The pressure that gives ScAl2InN4 (P3m1) a chosen maximum zone-centre phonon frequency without LO shift

The target is a maximum zone-centre phonon frequency without LO shift of 755 cm⁻¹ for ScAl2InN4 (P3m1), within 1 cm⁻¹. The setting to vary is pressure. Each run uses PBEsol in the unnamed code. The settings at which a calculation may be performed are restricted to 0, 1.5, 3 and 4.5 GPa.

Start at 0 GPa. The result is 752 cm⁻¹. The first value was too low. It came from a setting at the end of the range. Every other setting lies on the same side. We try 1.5 GPa and get 759 cm⁻¹. Here the search stops without success. The results for 0 GPa and 1.5 GPa lie on either side of 755 cm⁻¹. No setting sits between these two. Neither result falls within the tolerance. Of the two, 0 GPa is closer, giving 752 cm⁻¹. A linear estimate places the target near 0.6 GPa.